This search looks for a density of states near the Fermi level of 0.08 states/eV per atom, within 0.01 states/eV per atom, among 15 crystals that contain cadmium. Each candidate is calculated in turn, using LDA in GPAW. Structure relaxation was done with r2SCAN+rVV10 prior to the calculations listed here. Candidates and their known mean atomic mass:

| candidate | structure | mean atomic mass (u) |
|---|---|---|
| ZnCdO2 | P4/mmm | 52.4 |
| Cd2TeSe | R-3m | 107.8 |
| Mg2CdGeS4 | Cm | 45.2 |
| Cd2SeS | Amm2 | 84.0 |
| Cd2TeSe | P4/nmm | 107.8 |
| CdPbSe2 | P4mm | 119.4 |
| MgCdO2 | P4/nmm | 42.2 |
| CdSnSe2 | P4mm | 97.3 |
| CdSnTeSe | Pm | 109.4 |
| Cd4Te2SeS | Pm | 102.0 |
| CdPbTe2 | P-6m2 | 143.7 |
| Cd4TeSeS2 | P4mm | 90.0 |
| Cd4Se3S | P4/mmm | 89.8 |
| MgCdCu2O4 | P4mm | 41.0 |
| Cd2SeS | P4/nmm | 84.0 |

For crystals that contain cadmium, earlier results link the two properties. Those with a higher mean atomic mass mostly have a higher density of states near the Fermi level. The next candidate is chosen on this basis. The search begins with Cd4TeSeS2, which gives 0.14 states/eV per atom. This is too high. So a crystal with a lower mean atomic mass is next: Cd2SeS (Amm2), with 84.0 u. It gives 0.08 states/eV per atom. This is the one that was looked for. The search stops after two runs.